## Identifying a candidate with the required ionisation energy among films that contain lanthanum

Using VASP 6.6.1 with HSE06, the ionisation energy is calculated for candidates from 10 films that contain lanthanum, one at a time, until one reaches 5.123 eV within 0.200 eV. Each structure had already been relaxed with PBE, and these calculations were performed on the resulting geometries. Earlier calculations give the following values of band gap for the candidates.

| candidate | crystal structure | film | band gap (eV) |
|---|---|---|---|
| LaCuSeO(100) | P4/nmm | 8.1 Å | 2.4 |
| LaLuO3(11-20) | P3m1 | 3.8 Å | 4.1 |
| LaVO4(100) | I4_1/amd | 11.3 Å | 4.3 |
| Ba2LaNbO6(010) | C2/m | 12.3 Å | 3.6 |
| CaLaAlO4(100) | I4mm | 5.6 Å | 3.1 |
| La2YSc2InN6(010) | – | 7 Å, La at the surface | 1.1 |
| La2Y3Sc5N10(100) | – | 8 Å, La at the surface | 0.4 |
| LaYSc2In2N6(110) | – | 10 Å, La at the surface | 1.3 |
| La2TeO2(101) | I4/mmm | 3.9 Å | 2.6 |
| LaCl3(10-10) | P6_3/m | 13.2 Å | 5.7 |

Previous results show a tendency, within films that contain lanthanum, for a larger band gap to go with a higher ionisation energy. This informs the order in which candidates are examined. La2Y3Sc5N10(100) is taken first, and its ionisation energy is 2.696 eV. Since the result is below the target, LaCuSeO(100) is chosen next for its larger band gap of 2.4 eV. Its result is 4.295 eV. Drawing a straight line through the two latest results gives a band gap of about 3.4 eV. Ba2LaNbO6(010), with 3.6 eV, is the nearest of those remaining and gives 5.887 eV. Linear estimate from the last two results: band gap about 3.0 eV. Closest remaining candidate: CaLaAlO4(100), at 3.1 eV. Result: 4.812 eV. No crystal meeting the requirement was identified. The results gathered so far, together with the selection rule, indicate a band gap in the range 3.1 eV to 3.6 eV. There is no untried candidate in that range. Of the crystals examined, CaLaAlO4(100) came nearest, at 4.812 eV.